**Setting the biaxial strain in the (0001) plane to match a wanted minimum direct gap for Zn2SeS (P3m1)**

At what biaxial strain in the (0001) plane does Zn2SeS (P3m1) reach a minimum direct gap of 1.384 eV, to within 0.006 eV? To find out, we run PBEsol calculations in GPAW 26.7.0 at several settings. You can choose from -4.5, -3, -1.5 and 0 %. Other settings cannot be run.

The first run, at -3 %, gives 1.328 eV. This is too low. To find out which way the value moves, we make a second run at -1.5 % and get 1.384 eV. This is within the tolerance of the target, so the search stops here.